Finding the strain along [110] under uniaxial stress that gives InAg3 (Cu3Au type) a chosen volume per atom

Which strain along [110] under uniaxial stress gives InAg3 (Cu3Au type) a volume per atom of 18.41 Å³, within 0.01 Å³? To find out, we calculate the volume per atom with r2SCAN in VASP 6.6.1 at several settings. The choice is restricted to -1.2, 0, +1.2 and +2.4 %, since these are the only settings at which a run can be made.

Our first calculation is made at 0 %. It gives 18.35 Å³. So far the value is too low. Physics gives a clear hint here: stretching a crystal usually gives it more volume. Following that hint, we move to +2.4 % and obtain 18.47 Å³. A linear estimate from the last two runs puts the target near +1.2 %. The nearest setting we can use is +1.2 %, and it gives 18.41 Å³. This meets the tolerance, and no further runs are needed.